### Finding the biaxial strain in the (0001) plane that gives WMoS4 (P-6m2) the density we want

Our task is to find the biaxial strain in the (0001) plane at which WMoS4 (P-6m2) has a density of 6.62 g/cm³, within 0.02 g/cm³. We shall do this by running PBE+D3(BJ) calculations in VASP 6.6.1. You cannot pick any setting you like, though. A run can be carried out at -2, -1, 0, +1 and +2 % only.

At 0 %, the first run comes out at 6.51 g/cm³. So far the value is too low. Since stretching a crystal usually lowers its density, the next setting to try is -1 %, which gives 6.63 g/cm³. This is near enough to 6.62 g/cm³, so we stop after two runs. An interpolation between the runs suggests that exactly 6.62 g/cm³ lies at about -0.92 %.